Setting the electron affinity of Bi2Te2S (single layer) through the choice of biaxial strain in its plane

At which biaxial strain in its plane does the electron affinity of Bi2Te2S (single layer) come to 4.74 eV, within 0.03 eV? This is determined with PBE0@PBE in GPAW 26.7.0. All crystal structures were relaxed beforehand with PBE. Computations were restricted to 0, +1, +2 and +4 %.

A first run at 0 % gives 4.12 eV. The first run, at the limit of the available settings, gave too low a value. Only the settings on one side are left, and +2 % is tried next: 4.46 eV. A linear estimate from the last two runs puts the target at about +3.6 %. The nearest setting available is +4 %, which gives 4.76 eV. The target is met at +4 %, with 4.76 eV, after three runs.